**Picking one of the crystals of three elements to match a band gap**

Calculations with HSE03 in VASP 6.6.1, done one candidate at a time, were used to find which of 11 crystals of three elements has a band gap of 0.481 eV, within 0.090 eV. Before these calculations, all crystal structures were relaxed with PBE.

Mean atomic mass is available for all candidates beforehand:

<table>
<tr><th>candidate</th><th>mean atomic mass (u)</th></tr>
<tr><td>Cs2PbO3 (Cmc2_1)</td><td>87</td></tr>
<tr><td>Ga2CdS4 (I-4)</td><td>54</td></tr>
<tr><td>K5NaSe3 (P-62m)</td><td>51</td></tr>
<tr><td>MgZn3O4 (Pm-3m)</td><td>36</td></tr>
<tr><td>Ga2InN3 (Imm2)</td><td>49</td></tr>
<tr><td>AlNO4 (P6_3mc)</td><td>17</td></tr>
<tr><td>Zn2TeS (P3m1)</td><td>73</td></tr>
<tr><td>TiSi3O8 (Immm)</td><td>22</td></tr>
<tr><td>NaGe3P3 (Pmc2_1)</td><td>48</td></tr>
<tr><td>RbCd4As3 (P4/mmm)</td><td>95</td></tr>
<tr><td>Ga2TlP3 (I-4m2)</td><td>73</td></tr>
</table>

Among crystals of three elements, a higher mean atomic mass has mostly gone with a smaller band gap in earlier results, so the search uses that.

First candidate: Zn2TeS, with a band gap of 0.998 eV. Since the value is too high, a higher mean atomic mass is needed. Cs2PbO3, with 87 u, gives 2.455 eV. Cs2PbO3 goes the wrong way relative to the trend. Mean atomic mass alone does not decide the outcome. Since the value is too high, a higher mean atomic mass is needed. RbCd4As3, with 95 u, gives 0.435 eV. That is close enough to 0.481 eV to be within the tolerance, so this crystal is the one sought.